From a set of 9 crystals of space group C2, a crystal with a band gap of 4.371 eV is sought, with a tolerance of 0.200 eV. The band gap is computed for one candidate at a time using r2SCAN in VASP 6.6.1. Prior to these calculations, all structures were relaxed with PBEsol. The following table lists the candidates and their known mean atomic mass.

| candidate | mean atomic mass (u) |
|---|---|
| Al5Sb2AsN2 | 48.14 |
| ScIn3Si4O14 | 32.99 |
| LiAg3Sn2H4 | 57.20 |
| LiAg3Pt2H4 | 72.47 |
| Ta3Si2Ge4 | 98.84 |
| NaLiTaNbO6 | 39.98 |
| HfNiSi2Ge2 | 73.10 |
| ZrSiO4 | 30.55 |
| ScInSi2O7 | 29.81 |

The selection of candidates is guided by earlier results for crystals of space group C2, in which a higher mean atomic mass mostly goes with a smaller band gap.

For ScIn3Si4O14, the first crystal considered, the calculation gives 3.900 eV. Since the result falls short of the target, the next candidate should have a lower mean atomic mass. ScInSi2O7, at 29.81 u, is selected and yields 4.293 eV. This crystal is therefore the one sought, and the search ends after two runs.